# Solution: choosing the pressure that gives MgIn2O4 (spinel) its wanted band gap

Using LDA in SIESTA, runs at several settings of pressure are made until the band gap of MgIn2O4 (spinel) lies within 0.020 eV of 2.328 eV. All structures come from an earlier relaxation with PBEsol, a different method. At settings other than 0, 5, 10 and 15 GPa, no runs are possible.

Run one is made at 10 GPa and gives 2.190 eV. Too low so far. A second run at 5 GPa, needed to see the direction, gives 2.039 eV.

Drawing a straight line through the last two results puts the target at about 14.6 GPa, so 15 GPa is run next and gives 2.329 eV. The search therefore ends here, after three runs, with a result close enough to 2.328 eV.